Goal: find, among 14 crystals of space group R3m, a crystal whose maximum zone-centre phonon frequency without LO shift is within 20.0 cm⁻¹ of 686.1 cm⁻¹. The maximum zone-centre phonon frequency without LO shift of each candidate is calculated separately with PBE in the unnamed code.

The candidates and their bulk moduli, as obtained in earlier calculations, are as follows.

| candidate | bulk modulus (GPa) |
|---|---|
| Al2Ga3SbAs4 | 59.06 |
| ZnGaTlO4 | 139.59 |
| Bi5Sb3 | 31.30 |
| CdHgTeSe | 38.50 |
| MgZnSe2 | 49.77 |
| Al2SbP | 61.26 |
| ZnPbSeS | 40.09 |
| V2MnCoP2 | 205.00 |
| AlAgSeS | 47.37 |
| Cd2TeSe | 39.05 |
| TiTa2NbC4 | 297.42 |
| AlInO3 | 181.97 |
| Ga2In3N5 | 135.04 |
| GaIn4P5 | 61.62 |

Among crystals of space group R3m, a higher bulk modulus has mostly gone with a higher maximum zone-centre phonon frequency without LO shift in earlier results, and the search uses this as a guide. First, ZnPbSeS is calculated. Its maximum zone-centre phonon frequency without LO shift is 297.7 cm⁻¹. Below target, so the search moves to V2MnCoP2, with a higher bulk modulus (205.00 GPa), and obtains 379.1 cm⁻¹. That is too low, so a crystal with a higher bulk modulus comes next: TiTa2NbC4, with a bulk modulus of 297.42 GPa. It gives 684.5 cm⁻¹. This is the crystal the search was looking for.